Which of the crystals that contain lithium has the wanted mean nearest-neighbour distance

The task was to find a crystal with a mean nearest-neighbour distance of 1.9148 Å, within 0.0300 Å, among 8 crystals that contain lithium. Calculations used PBE in VASP, one crystal after another.

The mean atomic mass did not need calculating. It was known for all candidates, as follows.

```
candidate   structure  mean atomic mass (u)
Li3La           Fm-3m                    40
LiPd3      Cu3Au type                    82
Li2SbOF5         P3_1                    27
LiZnSb         P6_3mc                    65
LiAgCl2        Pmn2_1                    46
NaLiV4O8        F-43m                    26
LiTa2AuO6          R3                    66
LiMnF3           R-3c                    24
```

Among crystals that contain lithium, a higher mean atomic mass had mostly gone with a larger mean nearest-neighbour distance in earlier results. We used this to choose.

LiZnSb was calculated first. The mean nearest-neighbour distance was 2.7548 Å.

Too high. The next candidate needed a lower mean atomic mass. Li2SbOF5 had 27 u and gave 1.9347 Å.

This crystal met the target of 1.9148 Å. The search ended.